The aim here is to find the strain along [010] under uniaxial stress at which TiAl2 (Cmmm) attains a minimum optical phonon frequency of 197.56 cm⁻¹, to within 0.60 cm⁻¹. The answer comes from calculations with EAM, run in LAMMPS. Within this study, a crystal can be computed at -1, 0, +1 and +2 % only.

A first calculation at 0 % yields 201.78 cm⁻¹. The value exceeds the target. Since one point alone gives no direction, a further run follows at +1 %, yielding 197.86 cm⁻¹. This meets the target within the tolerance, and two runs were needed in all.